## TiCo (CsCl type): finding the biaxial strain in the (001) plane that gives the wanted density

I want to know at which biaxial strain in the (001) plane the density of TiCo (CsCl type) reaches 7.062 g/cm³, within 0.010 g/cm³. I answer this with WC calculations in GPAW. The available runs cover -3, -1.5, 0, +1.5 and +3 % and nothing in between.

I start at 0 % and get 6.942 g/cm³.

With the value too low, I used what is known from physics: stretching a crystal usually lowers its density. That pointed me to -3 %, and the run gave 7.066 g/cm³.

That is within the tolerance, so I ended the search here after two runs.